Calculations with r2SCAN, performed in VASP, are used to determine the biaxial strain in the (001) plane at which Co4NiSi10 (Immm) attains a strain normal to the plane of 0.94 %, within 0.10 %. Calculations can be carried out only at the following settings: -1.6, -0.8, +0.8 and +1.6 %.

Starting at +1.6 %, the calculation gives -1.43 %.

At this stage the result was too low. It is known that a crystal that is stretched in a plane usually gets thinner across it. Accordingly, the search moved to -0.8 %, where the calculated value was 0.65 %.

The change was in the right direction but insufficient. Continuing to -1.6 % gives 1.24 %.

For -0.8 % the result was 0.65 %, the closest obtained to the target of 0.94 %. It nevertheless lies outside the tolerance, as does the result for the other neighbouring setting, and no setting between -1.6 % and -0.8 % is available. Linear interpolation between them gives about -1.19 %.